The question considered here is at which biaxial strain in the (0001) plane the effective hole mass of MoS2 (R3m) reaches 0.659 mₑ, to within 0.005 mₑ. It is answered by calculations with PBE+D3(BJ) in VASP. Calculations can be performed only at the following settings: -1, -0.5, 0, +0.5 and +1 %.

At 0 %, the starting point, the result is 0.682 mₑ.

Being too high, this value calls for a second run, since the direction of change cannot be inferred from one result. At +0.5 % the value is 0.658 mₑ.

The result is thus close enough to the target, and the search is complete after two runs.

Exactly 0.659 mₑ would, on interpolation between the runs, correspond to a setting of about +0.479 %.